For Mg3ZnO4 (P4/mmm), the minimum direct gap should come to 4.69 eV, within 0.02 eV. Calculations with r2SCAN in Quantum ESPRESSO determine the strain along [001] under uniaxial stress needed. The structures used here had first been relaxed with LDA. Calculations are available only at the following settings: -4.5, -3, -1.5 and 0 %.

The first run, at -3 %, gives 4.80 eV.

The value is above the target, but the direction is not yet known, so we try 0 %. This gives 4.60 eV.

A straight line through the last two runs reaches the target at about -1.4 %. The nearest available setting is -1.5 %, which gives 4.70 eV.

The result is close enough to the target of 4.69 eV, and the search stops here.